A search over pressure for the wanted lattice parameter a of Ni3Pd (Fm-3m)

Take Ni3Pd (Fm-3m). We change its pressure until the lattice parameter a is 5.7781 Å, within 0.0040 Å. The calculations are MACE-MPA-0, done in MACE 0.3.16. The catch is that runs exist for 0, 2, 4 and 8 GPa and for nothing in between.

We start at 0 GPa. The result is 5.8011 Å. The value came out too high. What we know is that pressure usually shortens the lattice parameters. So 4 GPa is the sensible next step. It gives 5.7600 Å.

From a straight line through the last two runs, the target sits at roughly 2.2 GPa. Running at 2 GPa, the closest option, gives 5.7798 Å. This meets the target 5.7781 Å within the tolerance. No more runs are needed.